We want the strain along [100] under uniaxial stress at which AlGa2Sb3 (Imm2) has a mean nearest-neighbour distance of 2.6762 Å, give or take 0.0010 Å. I used PET-OMat-S in UPET to find it. At the moment the only settings I can compute are -3, -2, -1 and 0 %.

The first run, at 0 %, gives 2.6909 Å. Right now the value is too high. Since stretching a crystal usually moves its atoms apart, I moved to -2 %. The value there is 2.6760 Å. That result meets the target within the tolerance. No further runs are needed. By interpolation between the runs, 2.6762 Å falls at about -1.97 %.